Using PET-MAD-S 1.6 in UPET, we search for the strain along [001] under uniaxial stress at which the transverse strain of InCo2Sb (P2_1) equals -0.224 % within 0.050 %. Runs are possible only at -1.5, -0.75, +0.75 and +1.5 %.

We start at -0.75 % and obtain 0.264 %.
So far the result is too high, and a crystal that is stretched in one direction usually shrinks across it. The search therefore moves to +0.75 %, giving -0.247 %.
The target, -0.224 %, is met within tolerance. Search complete.